Using GLLB-SC in GPAW, candidates from 12 crystals that contain boron are calculated one after another until one has a minimum direct gap of 10.85 eV, within 0.30 eV. The structures used here were relaxed with PBEsol in advance. Each candidate's mean atomic mass is known beforehand, as listed below.

| candidate | structure | mean atomic mass (u) |
|---|---|---|
| Ba2Zr6BCl17 | I4/m | 55.2 |
| Al5BN6 | R3 | 19.1 |
| BPC2 | P222_1 | 16.5 |
| BAs | zinc blende | 42.9 |
| AlBN2 | R-3m | 16.5 |
| In3BP4 | P-43m | 59.9 |
| Mg3B2O6 | Pnnm | 17.3 |
| GaBP2 | P3m1 | 35.6 |
| BN | wurtzite | 12.4 |
| ScBO3 | R-3c | 20.8 |
| AlBAs2 | P3m1 | 46.9 |
| AlBP2 | P3m1 | 24.9 |

Earlier results show a pattern for crystals that contain boron. Those with a higher mean atomic mass mostly have a smaller minimum direct gap, which guides the next pick.

First: BAs, with a minimum direct gap of 3.86 eV. Too low, so next is BN, with its lower mean atomic mass (12.4 u). It comes out at 10.87 eV. This is the crystal the search was for, and no further candidate is checked.